### A target shear modulus among crystals of the CsCl type

Using the unnamed code and PBEsol, the shear modulus of 8 crystals of the CsCl type is calculated one candidate at a time until a value of 58.92 GPa within 1.00 GPa is found. For each candidate, the volume per atom has been obtained in earlier calculations. The values are as follows.

```
candidate,volume per atom (Å³)
CaLi,30.568
HfOs,16.765
FeSn,14.661
MgAu,17.282
ScCo,14.489
ScCd,21.173
ScRu,15.879
ZnAg,15.128
```

A trend is known from earlier results for crystals of the CsCl type: a larger volume per atom mostly goes with a lower shear modulus. It is applied here to guide the choice.

A value of 31.97 GPa is calculated for the first candidate, MgAu.

With the result too low, ScCo is calculated next, as its volume per atom of 14.489 Å³ is smaller. The value obtained is 59.01 GPa.

This is the crystal that was looked for. The search is concluded after two runs.